**Finding the shear strain between [11-20] and [1-100] that gives ScB2 (P6/mmm) a target mean nearest-neighbour distance**

At which shear strain between [11-20] and [1-100] does the mean nearest-neighbour distance of ScB2 (P6/mmm) come to 2.0192 Å, within 0.0010 Å? To answer this, LDA calculations are run in CP2K at several settings. The set of settings for which runs can be carried out is fixed to 0, +0.75, +1.5 and +2.25 %.

A first run is made at 0 %. It gives 2.0212 Å. Because the first run was made at an extreme setting and came out too high, every remaining choice lies on one side of it. The workflow therefore moves to +0.75 %, and this run returns 2.0157 Å. Since 0 % and +0.75 % are neighbours among the available settings and their results bracket 2.0192 Å without either being within the tolerance, no setting satisfies the search. The best available is 0 %, at 2.0212 Å. Linear interpolation gives about +0.27 % for the target.